Finding a crystal with a wanted elastic constant C33 among crystals that contain carbon

Using PET-MAD-S 1.6 in UPET, I calculated the elastic constant C33 for one candidate at a time, to find which of 8 crystals that contain carbon reaches 256 GPa within 20 GPa.

Earlier calculations provide the formation energy for all of the candidates, which I list here.

| candidate | formation energy (eV/atom) |
|---|---|
| TiVC2 (P4/mmm) | -0.8016 |
| TiWC (P3m1) | -0.5757 |
| SiPb2C (R3m) | 1.0583 |
| HfWMoC2 (R3m) | -0.2889 |
| Ti2VCN2 (P3m1) | -1.4947 |
| NbW3CN3 (P3m1) | -0.4198 |
| Ta2NbCN2 (P-6m2) | -1.0713 |
| TaSi4Ge4C (R3m) | 0.3321 |

To choose the next candidate, I relied on earlier results for crystals that contain carbon: those with a higher formation energy mostly show a lower elastic constant C33.

The first candidate was Ta2NbCN2, for which the elastic constant C33 came out as 662 GPa. To bring the value down, the next crystal needed a higher formation energy. I took TaSi4Ge4C, with 0.3321 eV/atom, and the result was 184 GPa. As the value was too low, I moved to HfWMoC2, whose formation energy of -0.2889 eV/atom is lower. It gave 424 GPa. I regret that the search ended without finding a crystal that meets the requirement. By the rule that guided it and by the results obtained, the formation energy of the wanted crystal should fall between -0.2889 eV/atom and 0.3321 eV/atom. No untried candidate lies in that interval. Of all the crystals computed, TaSi4Ge4C came closest, with 184 GPa.